## Crystals that contain indium screened by transverse speed of sound

Among 9 crystals that contain indium, one with a transverse speed of sound of 2.20 km/s, within 0.02 km/s, was sought. Each candidate was calculated in turn with PBE+D3(BJ) in CP2K.

The table below gives the known mean atomic mass of each candidate.

| candidate | mean atomic mass (u) |
|---|---|
| InAlSb2 (P-4m2) | 96.33 |
| InP (wurtzite) | 72.90 |
| InBSbAs (R3m) | 80.58 |
| AlInB2Sb4 (P-4m2) | 81.31 |
| InAlSb2 (P3m1) | 96.33 |
| InP (zinc blende) | 72.90 |
| AlInS3 (P6_3/mmc) | 47.60 |
| GaInSb2 (R3m) | 107.02 |
| In2Te5 (I4/m) | 123.95 |

The choice of the next candidate was guided by earlier results for crystals that contain indium: in these, a higher mean atomic mass was mostly found together with a lower transverse speed of sound.

1. In2Te5 was taken as the first candidate. Its transverse speed of sound was 1.65 km/s.
2. Being too low, this pointed to a crystal with a lower mean atomic mass. The choice was InAlSb2 (P-4m2), with 96.33 u, and it gave 2.21 km/s.

The value was within the tolerance, so this crystal was taken as the result of the search.